# A target band gap sought within crystals that contain chlorine

The question addressed here is which of 10 crystals that contain chlorine reaches a band gap of 4.1 eV, with a tolerance of 0.2 eV. It is answered by calculating the band gap with r2SCAN in the unnamed plane-wave code, candidate by candidate. For all candidates, the mean atomic mass is available in advance, as shown below.

| candidate | structure | mean atomic mass (u) |
|---|---|---|
| Li4BrCl3 | Pm-3m | 27 |
| KSn2Cl5 | I4/mcm | 57 |
| Cs2InAgCl6 | Fm-3m | 70 |
| CsTl3Sn2Cl12 | P-4m2 | 78 |
| In2AuCl3 | P-3m1 | 89 |
| Cs4Sn4BrCl11 | Pm | 74 |
| CaCl2 | Pnma | 37 |
| Cs3SrPb2Cl9 | P-3m1 | 81 |
| Cs4GeSnICl11 | Cm | 69 |
| CdPb2Cl6 | I4/mmm | 82 |

The search is guided by earlier results for crystals that contain chlorine: in these, a higher mean atomic mass is mostly accompanied by a smaller band gap.

For the first candidate, Cs4GeSnICl11, the calculation yields 2.1 eV.

This lies below the target. With its lower mean atomic mass of 37 u, CaCl2 is calculated next and gives 5.7 eV.

From the last two results, a linear estimate suggests a mean atomic mass of about 51 u. The nearest candidate still available is KSn2Cl5, with a mean atomic mass of 57 u. It returns 3.3 eV.

The search ends here without a match. Judging by the results obtained so far and by the rule that guided the search, the crystal sought should have a mean atomic mass between 37 u and 57 u, yet none of the candidates not yet computed falls within that interval. The closest value found was that of KSn2Cl5, at 3.3 eV.